Task: among 8 crystals of space group Aem2 that contain oxygen, locate one whose density lies within 0.1 g/cm³ of 5.2 g/cm³. Each candidate gets its own r2SCAN calculation in VASP.

The mean atomic mass is already known for every candidate:

| candidate | mean atomic mass (u) |
|---|---|
| LaYMgO4 | 45.2 |
| GaCd2AgO4 | 58.3 |
| LiVPO5 | 21.1 |
| LaMgScO4 | 38.9 |
| LaMgAlO4 | 36.3 |
| La2TeSO2 | 78.2 |
| GaCd2AuO4 | 69.4 |
| LaLuMgO4 | 57.5 |

For crystals of space group Aem2 that contain oxygen, earlier results link a higher mean atomic mass to a higher density in most cases. That guides which candidate comes next.

We start with LaYMgO4 and get 5.8 g/cm³.

Since the value is too high, we try LaMgScO4, which has a lower mean atomic mass (38.9 u). Result: 5.1 g/cm³.

This crystal is the one the search looks for, so it stops here.